# Which of the crystals with the half-Heusler structure that contain selenium has the wanted band gap

Let's find which of 9 crystals with the half-Heusler structure that contain selenium reaches a band gap of 2.029 eV, within 0.080 eV. The band gap of each candidate comes from PBEsol in VASP, one at a time. We can start from what earlier calculations tell us, namely the volume per atom of each candidate:

```json
[
  {"candidate": "TiSeO", "volume per atom (Å³)": 15.108},
  {"candidate": "KNaSe", "volume per atom (Å³)": 31.729},
  {"candidate": "CeSeO", "volume per atom (Å³)": 20.140},
  {"candidate": "CsKSe", "volume per atom (Å³)": 42.987},
  {"candidate": "ZrSeO", "volume per atom (Å³)": 17.359},
  {"candidate": "NaLiSe", "volume per atom (Å³)": 22.117},
  {"candidate": "MnCoSe", "volume per atom (Å³)": 14.090},
  {"candidate": "HfSeO", "volume per atom (Å³)": 16.983},
  {"candidate": "HfFeSe", "volume per atom (Å³)": 15.742}
]
```

We can lean on what is known for crystals with the half-Heusler structure that contain selenium. There, those with a larger volume per atom have mostly shown a larger band gap, and this guides the choice. First we calculate HfFeSe. The result is 0.000 eV. Too low. We go to a larger volume per atom and take KNaSe, whose volume per atom is 31.729 Å³. That gives 2.040 eV. That meets the target of 2.029 eV within the tolerance, so this crystal is the answer. The search took two runs.